Which of 11 crystals of space group P4/mmm that contain carbon has a Fermi velocity of 4.317 ×10⁵ m/s (tolerance 0.200 ×10⁵ m/s)? Candidates are evaluated sequentially with LDA in FLEUR. Crystal structures were relaxed beforehand with PBEsol. The candidates and their known mean atomic mass:

| candidate | mean atomic mass (u) |
|---|---|
| HfTiCO | 64 |
| ZrCrCN | 42 |
| MgNbC2 | 35 |
| ZrHfSiC | 77 |
| ZrTaCN | 75 |
| TaVC2 | 64 |
| TiTaCN | 64 |
| TiVC2 | 31 |
| VCrCN | 32 |
| HfNbCN | 74 |
| HfTaCN | 96 |

The selection is guided by earlier results for crystals of space group P4/mmm that contain carbon: in these, mean atomic mass and Fermi velocity mostly increase together.

1. The first candidate, VCrCN, gives a Fermi velocity of 2.879 ×10⁵ m/s.
2. The last value lies below the target. Moving to a higher mean atomic mass, ZrCrCN (42 u) is calculated, and 3.161 ×10⁵ m/s is obtained.
3. The last two points, taken as linear, give a mean atomic mass of about 83 u for the target. The nearest remaining candidate, ZrHfSiC with 77 u, gives 4.279 ×10⁵ m/s.

This is the crystal that was sought, and the search ends.